Which of 14 sheets that contain tin has a minimum direct gap of 0.899 eV, within 0.100 eV? The minimum direct gap is calculated with r2SCAN+D3(BJ) in VASP, one candidate at a time. Earlier calculations give the mean nearest-neighbour distance of each candidate:

```
candidate,form,mean nearest-neighbour distance (Å)
Hf2SnS6,single layer,2.521
PtSn2S6,single layer,2.463
SnSeS,5 layers,2.624
ZrSn3S8,single layer,2.563
TiSn2Se3S3,3 layers,2.527
HfSnSe2S2,2 layers,2.597
BaSnF4,single layer,2.323
GeSnBi4Te8,single layer,3.016
GeSn3S8,2 layers,2.500
Zr2PtSnS8,single layer,2.470
ZnSnTe2,"parallel, Te over a hollow",2.706
FeSn2C6N6,single layer,1.347
ZrSn2Se3S3,2 layers,2.601
GeSn2S6,single layer,2.457
```

Within sheets that contain tin, earlier results indicate that the minimum direct gap is mostly smaller where the mean nearest-neighbour distance is larger. This guides which candidate comes next.

Candidate one is FeSn2C6N6, at 4.207 eV. A larger mean nearest-neighbour distance should lower the result, so BaSnF4 (2.323 Å) follows and gives 4.997 eV. Contrary to the rule, the result for BaSnF4 is further from the target. Other factors besides the mean nearest-neighbour distance play a part, and the search proceeds. Since the result lies above the target, GeSnBi4Te8 comes next, with a larger mean nearest-neighbour distance of 3.016 Å. Its value is 0.632 eV. Since the result lies below the target, ZnSnTe2 comes next, with a smaller mean nearest-neighbour distance of 2.706 Å. Its value is 0.760 eV. A linear estimate gives a mean nearest-neighbour distance of about 2.369 Å for the target. Among those left, GeSn2S6 with 2.457 Å is closest, and its value is 1.902 eV. By a linear estimate from the last two results, the target lies near a mean nearest-neighbour distance of 2.676 Å. The closest candidate left is SnSeS (2.624 Å), which yields 0.902 eV. With this result, the crystal sought is found after six runs.